Aim: find among 16 crystals that contain titanium one whose maximum zone-centre phonon frequency without LO shift is 408.31 cm⁻¹, within 20.00 cm⁻¹. Candidates are run one by one with PET-OMat-S in UPET. The mean atomic mass of every candidate is already known and is listed below.

```
candidate   structure  mean atomic mass (u)
TiTa3Ru4         Cmmm                 124.4
Ti2TaRuSi4       Pmmm                  61.3
ZrTi2NbN4      P4/mmm                  42.0
TiVW2            P2/m                 116.6
TiCdCu2S4       I-42m                  52.0
TiNi           P4/mmm                  53.3
Ti3Mo2C2N3        R3m                  40.2
Ti3NbCo8        P-4m2                  59.0
TiTaNb2O8        Pmmm                  45.2
Ti2Fe8WMo        P3m1                  68.5
HfTiCN           P3m1                  63.1
HfTi2VO8         C222                  37.8
Ti2V2Si3Sn         Pm                  50.1
Mg4TiSiO8        P3m1                  21.5
HfTiO4           C2/m                  48.4
Ti4Cr2CN        P-3m1                  40.2
```

As a guide: in earlier results for crystals that contain titanium, a higher mean atomic mass usually came with a lower maximum zone-centre phonon frequency without LO shift.

A first run on Ti2V2Si3Sn returns a maximum zone-centre phonon frequency without LO shift of 460.19 cm⁻¹. Since that is too high, Ti3NbCo8 is run next for its higher mean atomic mass (59.0 u). It gives 361.02 cm⁻¹. On a straight line through the last two results, the target would lie at a mean atomic mass of roughly 54.8 u. Among the remaining candidates TiNi comes closest, with 53.3 u. It gives 203.00 cm⁻¹. TiNi does not follow the rule of thumb: its result is further from the target. Mean atomic mass alone is not enough to guide the choice, and we go on. Since that is too low, TiCdCu2S4 is run next for its lower mean atomic mass (52.0 u). It gives 397.79 cm⁻¹. This crystal is the one sought, and the search ends.